This search looked for the biaxial strain in the (100) plane that brought the volume per atom of Cu2CN2 (I4/mmm) to 11.83 Å³, within 0.01 Å³, using PBEsol calculations in VASP. The settings open to the runs were limited to -2.25, -1.5, -0.75 and 0 %.

At 0 %, the first result was 11.89 Å³.

The last value was too high. The next setting, -1.5 %, was taken from the side indicated by the fact that stretching a crystal usually gives it more volume, and the run gave 11.76 Å³.

From the last two runs, a linear estimate placed the target near -0.69 %. The closest setting that could be used was -0.75 %, where the value was 11.83 Å³.

That value was close enough to 11.83 Å³, and the search stopped there, having taken three runs.